The task is to identify, among 11 crystals of space group R-3, a crystal whose band gap equals 3.4 eV within 0.1 eV. Calculations are performed with PBE+D3(BJ) in CP2K 2026.2 for one candidate at a time. All calculations start from crystal structures that had been relaxed beforehand with PBEsol. To guide the search, we use the mean atomic mass, which is known for each candidate and is shown below.

| candidate | mean atomic mass (u) |
|---|---|
| GaInO3 | 47 |
| ZnSnO3 | 46 |
| AlBiO3 | 57 |
| MgSiO3 | 20 |
| MgSnO3 | 38 |
| MgCdC2O6 | 26 |
| AlInTe3 | 105 |
| BaSnO3 | 61 |
| SrSnO3 | 51 |
| ZnCdC2O6 | 30 |
| CdSnO3 | 56 |

Earlier results for crystals of space group R-3 show that those with a higher mean atomic mass mostly have a smaller band gap, and this guides the choice of the next candidate.

For BaSnO3, with which the search opens, the result is 2.9 eV. Since the result lies below the target, we turn to a crystal with a lower mean atomic mass, namely CdSnO3 at 56 u. It gives 1.1 eV. Against the expectation, the value for CdSnO3 lies further from the target, which shows that the mean atomic mass does not determine the outcome by itself. We proceed with the search. Because the last result is too low, we move to MgSiO3, whose mean atomic mass of 20 u is lower. The calculation yields 6.0 eV. The straight line through the last two results hits the target near 39 u in mean atomic mass. Of the crystals left, MgSnO3 is nearest, with 38 u. It comes out at 2.8 eV. By a straight line through the last two results, the target lies near a mean atomic mass of 35 u. ZnCdC2O6 comes closest among the rest (30 u) and gives 3.4 eV. This lies within the tolerance around the target of 3.4 eV, so this crystal is the one sought, found after five runs.